**Matching a chosen minimum direct gap within crystals of space group P6_3mc**

The question is which of 10 crystals of space group P6_3mc has a minimum direct gap of 5.05 eV, to within 0.20 eV. The minimum direct gap is calculated for one candidate at a time with PBE in VASP 6.6.1. The crystal structures had been relaxed beforehand with PBEsol.

Below, for each candidate, is its mean atomic mass, which is known beforehand.

| candidate | mean atomic mass (u) |
|---|---|
| Zn3PbTe4 | 114.22 |
| ZnTe | 96.49 |
| ZrSiO4 | 30.55 |
| SnSiO4 | 35.13 |
| Mg2Ti3O8 | 24.63 |
| MgZnCdTe3 | 97.48 |
| HfSiO4 | 45.10 |
| CdTe | 120.00 |
| SiGe3 | 61.49 |
| MgTe | 75.95 |

As a guide: in earlier results for crystals of space group P6_3mc, a higher mean atomic mass usually came with a smaller minimum direct gap.

We begin with ZnTe. Its minimum direct gap is calculated as 1.37 eV.

Since that is too low, ZrSiO4 is run next for its lower mean atomic mass (30.55 u). It gives 4.92 eV.

This is the crystal we were looking for, so the search stops here.